Finding the biaxial strain in the (001) plane that gives Pt4SiGe3 (Pm) the wanted volume per atom

We want the biaxial strain in the (001) plane at which Pt4SiGe3 (Pm) has a volume per atom of 16.113 Å³, within 0.020 Å³. The calculations for this are done with PET-MAD-S 1.6 in UPET. One practical point before we go on: calculations can be done only at 0, +1, +2 and +3 %.

Our first run is at +2 %. It gives 16.420 Å³.

The value so far is too high. Since stretching a crystal usually gives it more volume, the next run uses 0 %, and it gives 16.127 Å³.

With 16.127 Å³ at 0 %, we have reached the target of 16.113 Å³, after two runs.